Among 13 crystals that contain potassium, we look for one whose formation energy equals -1.270 eV/atom to within 0.100 eV/atom. The formation energy is calculated with PET-MAD-S 1.6+D3(BJ) in UPET, one candidate after another.

Earlier calculations provide the mean nearest-neighbour distance for each of the candidates, and we collect these values in the table that follows.

| candidate | mean nearest-neighbour distance (Å) |
|---|---|
| RbK5F6 (C2/m) | 2.63 |
| KZnP (P6_3/mmc) | 2.69 |
| KAl2TlF8 (Cmmm) | 1.97 |
| K2AlF5 (P4/mmm) | 2.04 |
| CsKH2F4 (I422) | 1.59 |
| CsKAgSbCl6 (F-43m) | 2.86 |
| KF (rock salt) | 2.64 |
| K5AuAsP (P6_3mc) | 2.93 |
| KHgSb (P6_3/mmc) | 3.09 |
| KYS2 (R-3m) | 2.86 |
| KLaBr4 (R-3m) | 3.06 |
| K4Ag2BiAs (Amm2) | 3.01 |
| K5AuSbP (P6_3mc) | 3.01 |

Our choice is guided by earlier results for crystals that contain potassium, in which a larger mean nearest-neighbour distance mostly went along with a higher formation energy. The first candidate is KHgSb, and the calculation gives a formation energy of -0.464 eV/atom. As the last result is too high, we pick KZnP, whose mean nearest-neighbour distance of 2.69 Å is smaller, and find -0.617 eV/atom. Since the result is too high, KF comes next. Its mean nearest-neighbour distance of 2.64 Å is smaller. The calculation gives -3.018 eV/atom. So the search comes to an end without finding the crystal. If the guiding rule holds, its mean nearest-neighbour distance ought to lie between 2.64 Å and 2.69 Å, and the results gathered so far agree with that, but no candidate we have not yet tried has a mean nearest-neighbour distance in this range. The closest value we obtained was -0.617 eV/atom, for KZnP.